The target is a transverse speed of sound of 3.042 km/s, within 0.080 km/s. The candidates are 11 crystals that contain gallium. They are calculated one after the other with PET-OMAD-S in UPET 0.3.1.

The mean atomic mass is known for every candidate. It is given below:

| candidate | mean atomic mass (u) |
|---|---|
| Ga5InSb2As4 (Pm) | 83.9 |
| YGa5N6 (P2/m) | 43.5 |
| Sc3GaInN5 (Imm2) | 38.9 |
| Ga5InAs4N2 (Pm) | 65.9 |
| SrGaSiH (P3m1) | 46.6 |
| GaIn5N6 (P31m) | 60.7 |
| ScGaInN3 (P2_1/m) | 45.3 |
| Y2GaSn2As (Amm2) | 93.3 |
| Al2Ga3InSb6 (P31m) | 92.4 |
| Sc2Al2GaN5 (R3m) | 28.4 |
| Al3GaIn8P12 (P1) | 60.0 |

Earlier results for crystals that contain gallium show that a higher mean atomic mass mostly goes with a lower transverse speed of sound. This guides the choice among these candidates.

For the first candidate, Ga5InSb2As4, the transverse speed of sound is 2.324 km/s.

The result is below the target, so we pick a crystal with a lower mean atomic mass. This is Ga5InAs4N2, with 65.9 u. It yields 2.757 km/s.

Drawing a straight line through the last two points gives a mean atomic mass near 54.1 u. Al3GaIn8P12, at 60.0 u, is the nearest remaining choice. It yields 2.796 km/s.

Too low. Next comes ScGaInN3, whose mean atomic mass is lower at 45.3 u. Its result is 3.857 km/s.

Too high. Next comes SrGaSiH, whose mean atomic mass is higher at 46.6 u. Its result is 2.999 km/s.

The result matches the target within the tolerance. The search ends with this crystal after five runs.